I want the share of Se replaced by Te at which SnPbSeS (P4/mmm) has a volume per atom of 25.06 Å³, to within 0.10 Å³. To find it, I run LDA calculations in CP2K. Only the following settings can be computed: 0, 25, 50, 75 and 100 %.

Starting at 25 %, I get 25.73 Å³.

Since the result is too high and a single run shows no direction, I add a run at 50 %. It yields 26.47 Å³.

I draw a straight line through the last two results. It meets the target near 2 %, so I run at 0 %, the closest setting, and get 25.11 Å³.

With this I have met the target of 25.06 Å³ after three runs.